ZrSiC2 (P3m1): which biaxial strain in the (0001) plane gives a volume per atom of 13.1 Å³, to within 0.1 Å³? Calculations with r2SCAN in VASP should answer this. We are restricted to -1.5, -0.75, 0, +0.75 and +1.5 %. Any other setting cannot be run.

The first calculation, at 0 %, comes out at 13.4 Å³. −0.75 % next, because the value is too high and stretching a crystal usually gives it more volume. Result: 13.3 Å³.

Drawing a straight line through the last two points puts the target near −2.25 %. The closest setting on offer is −1.5 %. Result: 13.1 Å³. That meets the target of 13.1 Å³ within tolerance. No further runs needed.